Search for a target density among crystals of space group Pm

I look among 12 crystals of space group Pm for one with a density of 5.93 g/cm³, to within 0.10 g/cm³. Each candidate is calculated in turn with r2SCAN+rVV10 in VASP.

Known mean atomic mass of each candidate:

| candidate | mean atomic mass (u) |
|---|---|
| TiNiIr2Si4 | 75.4 |
| ZrSi3GeSnN8 | 34.2 |
| Ge4TeSe2S | 76.0 |
| Ge2BiSb3Se8 | 96.5 |
| Ga6Sb3As2P | 80.4 |
| Sn4Te2Se3S2O | 87.3 |
| NbWSe2S2 | 83.1 |
| Sn8Te3Se4S | 105.0 |
| HfPtTeSe3 | 123.0 |
| Pb8Te3Se4S | 149.3 |
| Ge8Te3Se4S | 82.0 |
| MgPbSeS | 85.6 |

In earlier results for crystals of space group Pm, mean atomic masses and densities mostly rise together, a higher mean atomic mass with a higher density. That guides which candidate I try.

First candidate: Ge4TeSe2S. Its density comes out as 5.20 g/cm³.

Too low, so next a crystal with a higher mean atomic mass: Sn4Te2Se3S2O, at 87.3 u. It gives 5.68 g/cm³.

A straight line through the last two results puts the target at a mean atomic mass of about 93.2 u. Of the candidates left, Ge2BiSb3Se8 is nearest (96.5 u), and it gives 5.88 g/cm³.

This is the crystal I was looking for, and the search ends after three runs.